## A target substitution energy among nitrogen-doped crystals

The task is to find, among 9 nitrogen-doped crystals, a crystal with a substitution energy of 4.30 eV, to within 0.20 eV. Each candidate is calculated separately with r2SCAN in VASP 6.6.1.

Earlier calculations give the change in volume per atom for every candidate. These values are collected in the following table.

| candidate | crystal structure | defect | change in volume (%) |
|---|---|---|---|
| ReO3 | ReO3 type | N-doped, cell of 32 atoms | 0.117 |
| GeSn3O8 | Immm | N-doped, cell of 24 atoms | 0.926 |
| TaSi4C5 | P3m1 | N-doped, cell of 40 atoms | -0.582 |
| YScO3 | R32 | N-doped, cell of 30 atoms | 0.817 |
| GaIn7As8 | Pmm2 | N-doped, cell of 32 atoms | -3.568 |
| SiGeO4 | Cmmm | N-doped, cell of 24 atoms | 0.998 |
| Rh3Pb2S2 | R-3m | N-doped, cell of 28 atoms | -1.899 |
| Y3C2I | P-3m1 | N-doped, cell of 24 atoms | -1.282 |
| Sn2SeS3 | Imm2 | N-doped, cell of 24 atoms | -1.557 |

The search is guided by earlier results for nitrogen-doped crystals: where the change in volume per atom is larger, the substitution energy is mostly higher too.

We start with N-doped Sn2SeS3 and obtain a substitution energy of 2.70 eV. This is too low, so the next candidate has a larger change in volume per atom: N-doped TaSi4C5, with -0.582 %. It gives -1.63 eV. N-doped TaSi4C5 went the wrong way relative to the target. The change in volume per atom does not tell the whole story, so the search continues. Since the value is below the target, the next choice is N-doped SiGeO4, whose change in volume per atom is larger at 0.998 %. The result is 4.42 eV. This crystal meets the target of 4.30 eV, and the search stops here.